I searched 13 crystals that contain cadmium for a mean nearest-neighbour distance of 2.80 Å, with a tolerance of 0.02 Å, calculating one candidate at a time with SCAN in VASP.

The table below gives the known mean atomic mass of each candidate.

```
candidate                  mean atomic mass (u)
ScCd3C (Pm-3m)                            78.84
CdSe (wurtzite)                           95.69
MgCdTeS (P3m1)                            74.09
PrMg2Cd (Heusler)                         75.48
Be2Cd2Te3Se (R3m)                         88.08
MgZnCd2O4 (Amm2)                          47.31
Cd4Se3S (P3m1)                            89.83
MgCd2Te3 (Imm2)                          105.32
CdSiAs2 (I-42d)                           72.58
CsCdF3 (cubic perovskite)                 60.46
Mg2BeCd2HgSe6 (Pm)                        79.74
Zr2CdHgS6 (R32)                           68.78
Mg2CdAu (Heusler)                         89.50
```

I chose the next candidate using a trend from earlier results: for crystals that contain cadmium, a higher mean atomic mass mostly means a larger mean nearest-neighbour distance.

For ScCd3C, my first candidate, the mean nearest-neighbour distance is 2.50 Å.

The value is too low, so Cd4Se3S is tried next for its higher mean atomic mass of 89.83 u. It gives 2.61 Å.

That is too low. The next candidate has a higher mean atomic mass. It is MgCd2Te3, at 105.32 u, and it gives 2.80 Å.

So this crystal is the answer, after three runs.